**Finding the biaxial strain in the (110) plane at which Al2GaAs3 (I-4m2) reaches a target minimum direct gap**

For Al2GaAs3 (I-4m2), we look for the biaxial strain in the (110) plane that gives a minimum direct gap of 1.19 eV within 0.02 eV. Each run is a calculation with LDA in VASP. Each run must use one of the following settings: 0, +1, +2 and +3 %.

A first calculation is made at 0 %. The result is 1.25 eV. An initial value above the target, obtained at the limit of the range, left settings on only one side to try. Next was +1 %: 1.15 eV. Since 0 % and +1 % are neighbouring settings whose results bracket the target of 1.19 eV, and neither result is within the tolerance, no available setting satisfies the condition. The nearest result is 1.15 eV, obtained with +1 %. By linear interpolation the target corresponds to about +0.6 %.